The task in this entry is to find the strain along [010] under uniaxial stress at which the band gap of SrSnO3 (Imma) comes to 1.733 eV, with a tolerance of 0.009 eV. I use PBEsol in Quantum ESPRESSO 7.5. Calculations can be done at 0, +1.2, +2.4 and +3.6 % and at no other settings.

The run at 0 % comes first and gives 1.866 eV. The first run used a setting at one end of the available range, and its result was too high. Only the settings on one side of it are left, so I run +1.2 % next. It gives 1.799 eV. A linear estimate from the last two runs puts the target near +2.4 %. I run at +2.4 %, the closest available setting, and get 1.736 eV. This meets the target of 1.733 eV within the tolerance, so no further run is needed.